Search for a target linear thermal expansion coefficient at 300 K among crystals that contain platinum

This search aims to identify, among 15 crystals that contain platinum, one whose linear thermal expansion coefficient at 300 K equals 11.68 ×10⁻⁶/K within 0.20 ×10⁻⁶/K. The linear thermal expansion coefficient at 300 K of each candidate is computed individually with PBEsol in Quantum ESPRESSO. Values of the shear modulus from earlier calculations are available for all candidates and are collected below.

```
candidate,shear modulus (GPa)
Pt3Ir (Cu3Au type),110.30
AuPt (P4/mmm),42.59
PtIr (P4/mmm),141.82
PtAs2 (Pa-3),92.05
Al2Pt (antifluorite),41.42
AlPt5P (P4/mmm),84.67
Pt3Pb (Cu3Au type),53.19
PtSb2 (Pa-3),62.07
PtMo (Pmma),158.42
Cu6AuPt (Fm-3m),71.31
AlCuPt2 (P4/mmm),95.05
AgPt (P4/mmm),50.59
TiPtSi (half-Heusler),74.01
ZrPtSi (Pnma),110.96
PtWMo2 (P4/mmm),131.23
```

For crystals that contain platinum, the linear thermal expansion coefficient at 300 K is mostly smaller where the shear modulus is higher, according to earlier results. This relation informs the selection.

1. For PtWMo2, the first candidate, the result is 6.87 ×10⁻⁶/K.
2. Because the result lies below the target, the choice falls on a crystal with a lower shear modulus, namely AgPt (50.59 GPa). The calculated value is 11.69 ×10⁻⁶/K.

The crystal thus meets the target of 11.68 ×10⁻⁶/K, and the search concludes.